This search looks for the strain along [010] under uniaxial stress at which the minimum direct gap of YAl2In2N5 (Cm) equals 1.538 eV, with a tolerance of 0.006 eV. The calculations are done with RPBE in SIESTA. All structures had been relaxed with PBE before these calculations. Only the settings -2, -1, 0, +1 and +2 % can be computed.

Run one is made at 0 % and gives 1.493 eV. The value is below the target, but the direction of change is not yet known. At +1 %, a second run gives 1.528 eV. The direction was right and the step too short. At +2 %, further on, the value is 1.557 eV. The target of 1.538 eV falls between the results of the neighbouring settings +1 % and +2 %. Both results lie outside the tolerance, so no setting is found. Of the two, +1 % comes closest, with 1.528 eV. Interpolating linearly gives about +1.3 %.

All runs are collected in the following table, in chronological order.

| strain (%) | minimum direct gap (eV) |
|---|---|
| 0 | 1.493 |
| 1 | 1.528 |
| 2 | 1.557 |